**Looking through crystals that contain yttrium for the right effective electron mass**

We have 11 crystals that contain yttrium and want one whose effective electron mass is 0.242 mₑ, give or take 0.040 mₑ. The effective electron mass is calculated with SIESTA at the PBEsol level, one crystal at a time. Before these calculations, the crystal structures were relaxed with a different method, r2SCAN.

Earlier calculations give the minimum direct gap for every candidate, as shown here.

| candidate | minimum direct gap (eV) |
|---|---|
| La2YAlO6 (C2/m) | 4.138 |
| Y2ScGaN4 (Cm) | 1.228 |
| LuYAl2O6 (R3) | 4.163 |
| YAl2Ga3N6 (P-4m2) | 1.710 |
| YGa4N5 (C2/m) | 1.561 |
| Y2ScInN4 (Cm) | 1.252 |
| Y2ScAlN4 (Cm) | 1.086 |
| YSc3Al2O9 (P3m1) | 3.055 |
| Y3AlN4 (Pm) | 1.781 |
| YNbSiGeO8 (I-4m2) | 2.948 |
| LaYAl2O6 (P2_1/c) | 3.219 |

Among crystals that contain yttrium, a larger minimum direct gap has mostly gone with a larger effective electron mass in earlier results, and this helps us decide what to try next. We start with LaYAl2O6, whose effective electron mass comes out as 0.486 mₑ. Too high. Following the rule of thumb, we move to a smaller minimum direct gap and try YSc3Al2O9 (3.055 eV), which gives 1.227 mₑ. The result for YSc3Al2O9 has moved away from the target, against the rule of thumb, so minimum direct gap is not all that counts. We carry on with the search. We are above the target, so we go to Y2ScInN4, whose minimum direct gap is smaller at 1.252 eV. This gives 0.356 mₑ. The result is above the target, so the next candidate should have a smaller minimum direct gap. We choose Y2ScAlN4, with 1.086 eV, and get 0.266 mₑ. This is close enough, so this crystal is our answer after four runs.